Which shear strain between [110] and [001] gives LaB6 (Pm-3m) a minimum optical phonon frequency of 180.5 cm⁻¹ within 1.0 cm⁻¹? Calculations with PBE in VASP 6.6.1 answer this. Runs are restricted to 0, +1.5, +3 and +4.5 %, with no intermediate settings possible.

Starting from +4.5 % gives 157.4 cm⁻¹. Too low a value from the first run, made at the outermost setting, leaves one side to search. Running +1.5 % next yields 172.9 cm⁻¹. The last two runs, joined by a straight line, point to about 0.0 %. At 0 %, the nearest setting available, the result is 180.9 cm⁻¹. With the result this close to 180.5 cm⁻¹, within the tolerance, no further runs are needed. The search took three runs.